Which shear strain between [110] and [001] brings MnZn3Be3Co (P-4m2) to the desired mean nearest-neighbour distance

At which shear strain between [110] and [001] does the mean nearest-neighbour distance of MnZn3Be3Co (P-4m2) reach 2.340 Å, within 0.003 Å? To answer this I ran calculations with LDA in SIESTA 5.4.2. As it stands, we can compute results at 0, +1.5, +3 and +4.5 % and at no other settings.

The first run, at 0 %, gave 2.371 Å. With the extreme setting of the first run giving too high a result, every remaining candidate lay on a single side of it. Of these, +1.5 % was tried next, and the calculation returned 2.359 Å.

A linear estimate from the last two runs places the target at about +3.9 %. I ran the nearest available setting, +4.5 %, and obtained 2.334 Å. The results at +1.5 % and +4.5 % bracket the target. The next run, at +3 % between them, gave 2.347 Å. I was not able to find a setting that reaches the target. The results for +3 % and +4.5 %, which are adjacent among the available settings, bracket 2.340 Å without either being within the tolerance. The closest result is that of +4.5 %, 2.334 Å. On a straight line between the two, the target would be reached at about +3.8 %.